The aim is to find the biaxial strain in the (110) plane at which the Fermi velocity of ZrC (rock salt) reaches 5.467 ×10⁵ m/s, to within 0.010 ×10⁵ m/s. Calculations with PBEsol in VASP are used for this. Only the following settings can be calculated: 0, +0.8, +1.6 and +2.4 %.

The first run, at +2.4 %, gives 5.386 ×10⁵ m/s. An extreme setting was tried first and gave too low a value. The remaining options all lie on one side, so +1.6 % comes next: 5.395 ×10⁵ m/s. That moved towards the target but fell short. Going further, to +0.8 %, gives 5.462 ×10⁵ m/s. The result is close enough to the target, and no further runs are needed.